Search among films with (11-20) faces for a chosen band gap

Question: which of 9 films with (11-20) faces has a band gap of 1.917 eV, within 0.080 eV? Method: HSE06 in the unnamed plane-wave code, one candidate per run.

Below is the mean nearest-neighbour distance for every candidate. These values were calculated earlier.

| candidate | crystal structure | film | mean nearest-neighbour distance (Å) |
|---|---|---|---|
| ZnTe(11-20) | P6_422 | 5.0 Å | 2.58 |
| MgCN2(11-20) | P6_3/mmc | 4.9 Å | 1.43 |
| GaCdSbSe(11-20) | R3m | 10.8 Å | 2.54 |
| ZrZnN2(11-20) | P3m1 | 9.8 Å | 1.97 |
| Hf2CN4(11-20) | P-3m1 | 3.5 Å | 1.66 |
| ZnSe(11-20) | R3m | 10.0 Å | 2.42 |
| Pb5Te3Se2(11-20) | R-3m | 4.5 Å | 2.93 |
| BaMg2As2(11-20) | P-3m1 | 8.9 Å | 2.75 |
| InBiO3(11-20) | R3c | 8.8 Å | 2.09 |

Earlier results for films with (11-20) faces show that a larger mean nearest-neighbour distance mostly goes with a smaller band gap. This guides the choice of candidates.

1. The search starts with ZnSe(11-20). The result is 2.893 eV.
2. Too high. Pb5Te3Se2(11-20) is chosen next for its larger mean nearest-neighbour distance of 2.93 Å. The result is 1.810 eV.
3. The last two points, joined by a straight line, reach the target near a mean nearest-neighbour distance of 2.88 Å. BaMg2As2(11-20) is the nearest candidate left (2.75 Å). It gives 1.902 eV.

The search ends with this crystal, after three runs. Its result is within the tolerance.